We look for the biaxial strain in the (100) plane that gives ZrPbSeO2 (P4mm) an in-plane stress of -2.807 GPa, within 0.300 GPa. Each run is a PBE calculation in Quantum ESPRESSO. Runs were possible at a fixed set of settings only. These were -2, -1, +1 and +2 %.

A first calculation at -1 % gives -1.424 GPa. It is known that more stretching needs more tensile stress. With the value too high, the search turns to -2 %. The result there is -2.926 GPa. The value is within the tolerance. No further runs are needed.